## Finding the biaxial strain in the (0001) plane that gives TiCrCN (R3m) a chosen maximum atomic spin moment

The question here is at which biaxial strain in the (0001) plane the maximum atomic spin moment of TiCrCN (R3m) comes to 1.91 μB, to within 0.04 μB. Calculations with PBEsol in VASP are used to find it. The settings open to us are limited to -2, -1, 0, +1 and +2 %, so only these can be considered.

We begin at 0 %, which gives 1.61 μB. That lies below the target. To see which direction helps, we add a run at −1 %, and obtain 1.24 μB. A linear estimate from the last two runs points to about +0.8 %. The nearest setting we can use is +1 %, and it gives 1.79 μB. The last step went the right way but not far enough, so we go further, to +2 %. This gives 1.89 μB. Since this falls within the tolerance, the search ends after four runs.

The following table gathers every run discussed so far, listed in the order in which they were performed.

| strain (%) | max. spin moment of an atom (μB) |
|---|---|
| 0 | 1.61 |
| −1 | 1.24 |
| 1 | 1.79 |
| 2 | 1.89 |